How to search crystals of space group Pmmm for a target volume per atom

We have 13 crystals of space group Pmmm, and we want to find one with a volume per atom of 15.38 Å³, within 0.60 Å³. The volume per atom is calculated with PET-MAD-S 1.6 in UPET, one candidate at a time.

The table below lists the mean atomic mass of each candidate, which is already known:

| candidate | mean atomic mass (u) |
|---|---|
| CdHg2SnSe4 | 118.5 |
| CdHg2SnS4 | 95.1 |
| Ru3Mo | 99.8 |
| Ti2NbRu4W | 97.1 |
| Sn2NClF4 | 45.4 |
| WMoB8 | 36.6 |
| Ti6Nb2Si7Ge | 46.4 |
| Hf2TaNbSi4 | 92.9 |
| CdHg2SnTe4 | 142.8 |
| Ge4Se3S | 69.9 |
| ZnTlCuSb2 | 115.4 |
| CsCdI2Br | 115.8 |
| TaNbW2 | 160.4 |

Earlier calculations on crystals of space group Pmmm show a trend that guides our choice: crystals of this kind with a higher mean atomic mass mostly have a larger volume per atom.

First we take TaNbW2, for which the volume per atom is 16.89 Å³. To bring the value down, a crystal with a lower mean atomic mass is needed. CdHg2SnTe4, with a mean atomic mass of 142.8 u, gives 29.25 Å³. Here the rule of thumb fails: CdHg2SnTe4 takes us away from the target. The mean atomic mass is a useful guide, but not the only thing that counts. We go on to the next step. Since the value exceeds the target, the next candidate should have a lower mean atomic mass. The calculation for Ge4Se3S, whose mean atomic mass is 69.9 u, gives 21.80 Å³. The result is above the target. Moving to a lower mean atomic mass leads to WMoB8, whose mean atomic mass is 36.6 u. The calculation gives 8.42 Å³. A straight line through the last two results puts the target at a mean atomic mass of about 53.9 u. Of the candidates left, Ti6Nb2Si7Ge comes nearest, with 46.4 u, and it gives 14.97 Å³. This matches the target of 15.38 Å³, so this crystal is the one we were looking for. The search took five runs.